Among 11 crystals that contain zirconium, one with a formation energy of -2.488 eV/atom is sought. The tolerance is 0.100 eV/atom. Candidates are calculated one after another with PBE in CP2K 2026.2.

The table shows the mean nearest-neighbour distance for each candidate. These values were obtained in earlier calculations.

| candidate | structure | mean nearest-neighbour distance (Å) |
|---|---|---|
| ZrNiSi2 | P4/mmm | 2.72 |
| ZrTiW2Si4 | Pmm2 | 2.60 |
| Zr2NbNiSi4 | Pm | 2.50 |
| ZrGeO4 | P4/nbm | 1.89 |
| CaZrO3 | P4mm | 2.11 |
| ZrHfSO3 | Amm2 | 2.17 |
| ZrHfPb2O6 | P4/mmm | 2.25 |
| Sr2ZrAs4C | C2/m | 2.74 |
| ZrSi4Ge5 | I-4m2 | 2.46 |
| ZrHfNb2Se8 | P2/m | 2.74 |
| Zr4PdPt3Si4 | Pm | 2.59 |

Within crystals that contain zirconium, the formation energy is mostly higher where the mean nearest-neighbour distance is larger. This rule from earlier results directs the search. The first candidate is CaZrO3. Its formation energy comes out as -3.181 eV/atom. Too low a value calls for a larger mean nearest-neighbour distance. The next candidate is ZrHfPb2O6, at 2.25 Å. The result is -2.528 eV/atom. This is within the tolerance. This crystal is the one sought.